The aim is a mean nearest-neighbour distance of 1.936 Å for Al3InO6 (R3), within 0.003 Å. The share of Al replaced by Ga required is searched for with MACE-MPA-0+D3(BJ) in MACE. Calculations are available for 0, 33.3, 66.7 and 100 % only.

Starting at 33.3 %, a value of 1.924 Å is obtained. As the result is too low and its dependence on the setting is not yet known, 0 % is tried as a second point. It yields 1.897 Å. The last step went the wrong way, so 66.7 %, on the other side, is tried next. It gives 1.938 Å. The target is thus met within the tolerance after three runs.